BP (zinc blende): search over shear strain between [110] and [001] for a target band gap

Goal: a band gap of 0.720 eV (within 0.020 eV) for BP (zinc blende), to be reached by adjusting the shear strain between [110] and [001]. All runs used PBEsol+D3(BJ) in Quantum ESPRESSO. The runs were limited to 0, +1.5, +3 and +4.5 %. No other settings were possible.

Run 1 was made at +3 % and gave 0.880 eV.
Since the value was too high and one run gave no direction, the next run was placed at +1.5 %. Result: 0.998 eV.
A straight line through the last two runs reached the target at about +5.0 %. The nearest available setting was +4.5 %, which gave 0.728 eV.
This result was close enough to the target of 0.720 eV, within the tolerance, and the search was finished.